The aim is to find the biaxial strain in the (100) plane at which AlTlSe2 (I4/mcm) has a band gap of 0.415 eV, within 0.006 eV. The band gap is calculated with PBEsol in ABINIT. Calculations are available only at 0, +0.75, +1.5 and +2.25 %.

A first calculation at +0.75 % gives 0.378 eV. This is too low, and one run does not show in which direction to go, so a second run is made at 0 %. It gives 0.342 eV. A straight line through the two latest runs meets the target at roughly +1.52 %. The next run is therefore at +1.5 %, the nearest available setting, giving 0.416 eV. The target value 0.415 eV is reached within the tolerance, which ends the search.